Selecting from films that contain arsenic by electron affinity

The electron affinity should be 2.697 eV, within 0.050 eV. Candidates: 14 films that contain arsenic, calculated in turn with HSE06@PBE in GPAW. Geometry relaxation was done separately, with r2SCAN. Earlier calculations give the band gap of each candidate:

```
candidate         crystal structure    film  band gap (eV)
GaIn2AsP2(010)                 Imm2   6.1 Å            1.1
Al4SbAs3(010)                    Cm   4.1 Å            2.5
Ga3AlAs4(11-20)                P3m1   8.0 Å            2.1
AlGaInAs3(11-20)               P3m1   6.2 Å            1.0
AlGaBAs3(11-20)                P3m1   5.8 Å            0.9
Ga5As3P2(100)                  Imm2   3.9 Å            2.4
Al4GaAs5(010)                    Cm   6.0 Å            1.0
Al2GaAsP2(11-20)               P3m1   7.8 Å            2.0
RbAsF6(11-20)                   R-3   3.8 Å            8.3
YAsO4(110)                 I4_1/amd  10.0 Å            5.5
AlGa2AsP2(11-20)               P3m1   7.9 Å            1.9
AlGa3As3P(010)                   Cm   7.9 Å            1.7
Al3As2P(100)                  I-4m2   6.0 Å            1.0
Al2InAs3(11-20)                P3m1   8.2 Å            1.9
```

In earlier results for films that contain arsenic, band gap and electron affinity mostly move in opposite directions: a larger band gap goes with a smaller electron affinity. The next candidate is chosen on that basis.

The search starts at Ga5As3P2(100), which gives an electron affinity of 3.402 eV. Too high. YAsO4(110), whose band gap is 5.5 eV, is larger in band gap and gives 3.371 eV. To bring the value down, RbAsF6(11-20) is chosen for its larger band gap (8.3 eV). Result: 2.698 eV. This crystal meets the target within the tolerance. The search stops here.